For Ba2SrTi3O9 (Cmmm), the share of Ti replaced by Hf giving a lattice parameter b of 16.9621 Å, to within 0.0400 Å, was sought through a series of calculations with PBEsol in VASP. The available settings were limited to 0, 33.3, 66.7 and 100 %, and no runs were made at other values.

A first calculation at 100 % yielded 17.5118 Å. The value from the first run was too high, and that run had already used a setting at the limit of the range. This left settings on one side only. The run with 66.7 % gave 17.2283 Å.

The straight line through the two most recent results crossed the target near 35 %. At 33.3 %, the nearest available setting, the result was 16.9723 Å. With this value inside the tolerance, the search was complete after three runs.